The biaxial strain in its plane giving a band gap of 0.848 eV ± 0.009 eV for Sb2SeS2 (single layer) is sought. Runs are made with PBEsol+D3(BJ) in VASP. The calculations used structures previously relaxed with r2SCAN. The available settings are limited to -1.5, 0, +1.5 and +3 %.

Starting at 0 %, a value of 0.915 eV is found. Result too high. A second setting, +3 %, is tested to fix the direction. It gives 0.817 eV. A straight line through the last two runs reaches the target at about +2.1 %. The nearest available setting, +1.5 %, gives 0.854 eV. The result lies within the tolerance of the target, so the search was ended after three runs.

The runs are summarised in the following table, in order of execution.

| strain (%) | band gap (eV) |
|---|---|
| 0 | 0.915 |
| 3 | 0.817 |
| 1.5 | 0.854 |